**Which of the crystals of space group Pm that contain sulfur comes closest to the wanted bulk modulus**

Among 15 crystals of space group Pm that contain sulfur, one is sought whose bulk modulus equals 23.19 GPa to within 2.00 GPa. Candidates are calculated one by one with MACE-MPA-0 in MACE 0.3.16.

For each candidate, the mean nearest-neighbour distance is already available from previous calculations.

| candidate | mean nearest-neighbour distance (Å) |
|---|---|
| Mn2ZnCdS4 | 2.4135 |
| ZnCd2HgS4 | 2.4681 |
| ZrSi4Sn3S2O14 | 1.7472 |
| Mg6Cd2Hg2TeSeS8 | 2.5220 |
| GaInTeS | 2.5365 |
| Mg5Cd2Hg3TeSeS8 | 2.5361 |
| Cs2Y2S3O | 2.7420 |
| MgCd5Se3S3 | 2.5743 |
| SnPbTeS | 2.8710 |
| MgMnCd2S4 | 2.4730 |
| Zr3HfS8 | 2.5822 |
| MgZn5Se3S3 | 2.4108 |
| MgHg5Se3S3 | 2.5932 |
| La8Se3S3N4 | 2.5899 |
| Cd4Te2SeS | 2.6843 |

Among crystals of space group Pm that contain sulfur, a larger mean nearest-neighbour distance has mostly gone with a lower bulk modulus in earlier results. The choice of candidates follows this.

The calculation for La8Se3S3N4, the first candidate, yields 56.98 GPa.

Since the value is too high, the search moves to a larger mean nearest-neighbour distance. Cs2Y2S3O, with 2.7420 Å, gives 37.60 GPa.

The last two results, taken on a straight line, point to a mean nearest-neighbour distance near 2.8551 Å. The next candidate is therefore SnPbTeS, at 2.8710 Å, which gives 24.11 GPa.

This crystal is the one sought, and the search ends.